We calculate the density of 13 crystals that contain indium with PBE in Quantum ESPRESSO, one candidate at a time, until one comes within 0.300 g/cm³ of 6.014 g/cm³. The table below lists the mean atomic mass of each candidate, which is already known.

| candidate | structure | mean atomic mass (u) |
|---|---|---|
| Sc2In3N5 | R-3m | 50.44 |
| LaInPt | P-62m | 149.60 |
| Ga2InSbN4 | P-42m | 54.01 |
| In3Pd8Bi | P-6m2 | 117.07 |
| Y6GaInN8 | C2/m | 51.88 |
| Li3Mg2In2Ni | P-4m2 | 44.72 |
| Mn2InBiO6 | R3 | 52.97 |
| AlGaInP3 | Imm2 | 50.74 |
| ScAlIn2N4 | Cm | 44.70 |
| InCu | P3m1 | 89.18 |
| InAuPd2 | P-3m1 | 131.16 |
| Al3In3Co2Au2 | Pm | 93.72 |
| AlIn3Sb3As | Pmmm | 101.46 |

For crystals that contain indium, earlier calculations suggest that mean atomic mass and density tend to rise together. The choice of the next candidate follows this trend.

First up is AlGaInP3. The calculation gives a density of 3.722 g/cm³. That is too low, so we move to a crystal with a higher mean atomic mass: InCu, at 89.18 u. It gives 7.796 g/cm³. The result is above the target. Next is Ga2InSbN4, whose mean atomic mass is lower at 54.01 u, and it comes out at 6.174 g/cm³. This is the crystal we were looking for, and the search ends here.